## Target band gap of Rb2CdCl4 (I4/mmm) and the share of Cl replaced by I that yields it

The aim is to find the share of Cl replaced by I that brings the band gap of Rb2CdCl4 (I4/mmm) to 3.20 eV, within 0.08 eV. We answer this with PBE+D3(BJ) in VASP 6.6.1. The available settings are limited to 0, 25, 50, 75 and 100 %.

At 75 %, the first calculation yields 1.86 eV. This is too low, and a single run does not show which way to go, so we add a run at 50 %. It gives 2.31 eV.

A linear estimate from the last two runs places the target near 1 %. We run the closest available setting, 0 %, and obtain 3.17 eV. This lies within the tolerance of the target, and the search ends here.